## Finding the biaxial strain in the (0001) plane that gives TaCuN2 (R-3m) a chosen density

Which biaxial strain in the (0001) plane yields a density of 9.036 g/cm³ (within 0.030 g/cm³) for TaCuN2 (R-3m)? We answer with r2SCAN calculations in VASP. Runs are possible at -2.4, -1.2, 0, +1.2 and +2.4 %, and at no other setting.

We begin with 0 %. The result is 9.105 g/cm³. The current result is too high. We use the fact that stretching a crystal usually lowers its density and choose +2.4 % as the next setting. This run gives 8.790 g/cm³.

The runs at 0 % and +2.4 % bracket the target. We try +1.2 % in between and obtain 8.945 g/cm³. Between the neighbouring settings 0 % and +1.2 % the result passes the target 9.036 g/cm³, but neither run lands within the tolerance. Of the two, 0 % gives the closer value, 9.105 g/cm³. Interpolating linearly, we place the target at roughly +0.5 %.